A Young's modulus to order: picking from crystals of two elements

To find which of 10 crystals of two elements reaches a Young's modulus of 76 GPa, to within 3 GPa, the candidates go through revTPSS calculations in VASP one at a time.

From earlier calculations, the mean nearest-neighbour distance of each candidate is already known:

| candidate | structure | mean nearest-neighbour distance (Å) |
|---|---|---|
| YAs | rock salt | 2.8981 |
| GeSn | zinc blende | 2.6583 |
| InAs | rock salt | 2.8316 |
| BeNi | CsCl type | 2.2359 |
| PbSe | rock salt | 3.0716 |
| Si3Ge | P-4m2 | 2.3715 |
| Si3Sn | P-4m2 | 2.4373 |
| RbF | rock salt | 2.8451 |
| ScBi | rock salt | 2.9865 |
| Ge3As4 | P-43m | 2.4827 |

The search is guided by earlier results for crystals of two elements, in which a larger mean nearest-neighbour distance usually came with a lower Young's modulus.

The search starts with Si3Ge, whose Young's modulus turns out to be 145 GPa.

Since the result is too high, the search turns to GeSn, whose mean nearest-neighbour distance is larger at 2.6583 Å. Its result is 75 GPa.

This is the crystal the search was looking for, found after two runs.